## A search through crystals that contain tin for a wanted value of band gap

We look for a crystal with a band gap of 2.26 eV, give or take 0.20 eV, among 12 crystals that contain tin. The calculations use LDA in GPAW 26.7.0 and are done for one candidate at a time. A relaxation with PBEsol preceded these calculations and provided the crystal structures.

The mean atomic mass is already known for every candidate, as listed below.

```
candidate           mean atomic mass (u)
HfSiGeSnO8 (Pm)                       44
Sn4Se3S5 (Cm)                         73
Ge5SnN8 (Pm)                          42
Au5Sn (R32)                          184
FeSn2 (I4/mcm)                        98
MgNi2Sn (Heusler)                     65
Ba2ZrSnO6 (Fm-3m)                     58
CuAg4AuSn4 (Pm)                      117
Mg4Si2GeSnO12 (P1)                    27
Mg2ZrSnO6 (I4/m)                      35
Hf2SiSnO8 (I-4m2)                     53
Hf3SnO8 (P3m1)                        65
```

Earlier calculations on crystals that contain tin show that the band gap mostly decreases as the mean atomic mass increases. This rule, which we apply only to crystals that contain tin, guides the choice.

A calculation for Sn4Se3S5 comes first and yields 0.36 eV. Too low. We therefore choose Mg4Si2GeSnO12, whose mean atomic mass is lower (27 u), and find 2.79 eV. Drawing a straight line through the last two points, we expect the target near a mean atomic mass of 37 u. The closest remaining candidate is Mg2ZrSnO6, at 35 u, which yields 2.16 eV. The result fits the target of 2.26 eV, so this is the crystal we wanted. In all, the search took three runs.